## Search over strain along [0001] under uniaxial stress for a set transverse strain in Ag3BO3 (R32)

We want the strain along [0001] under uniaxial stress that brings the transverse strain of Ag3BO3 (R32) to -0.31 %, give or take 0.06 %. Calculations with PBEsol, run in VASP 6.6.1, are used to find it. The set-up allows -2.4, -1.2, +1.2 and +2.4 % only, so any answer has to come from one of these.

First run at -1.2 %: 0.28 %. +2.4 % was chosen next because a crystal that is stretched in one direction usually shrinks across it and the last value was too high. It comes out at -0.57 %.

By a linear estimate the target sits at about +1.3 %, so the next run is at the nearest available setting, +1.2 %. Result: -0.28 %. Inside the tolerance, so no further runs are needed. Three runs in all.

All runs so far, in the order they were made:

```
strain (%)  transverse strain (%)
-1.2                         0.28
2.4                         -0.57
1.2                         -0.28
```